At what share of Si replaced by Ge does the lattice parameter a of SnSiO4 (P2) reach 5.998 Å, within 0.009 Å? Calculations with PBE in VASP answer this. Only 0, 33.3, 66.7 and 100 % are open to calculation.

The first run, at 33.3 %, gives 5.916 Å. The value is too low, and one point gives no direction. A second run at 66.7 % gives 5.979 Å. That is closer, yet still short of the target. So we continue to 100 % and get 6.024 Å. Between 66.7 % and 100 % there is no further setting to try. Their results enclose 5.998 Å but lie outside the tolerance. 66.7 % comes closest, with 5.979 Å. Interpolating gives roughly 81 %.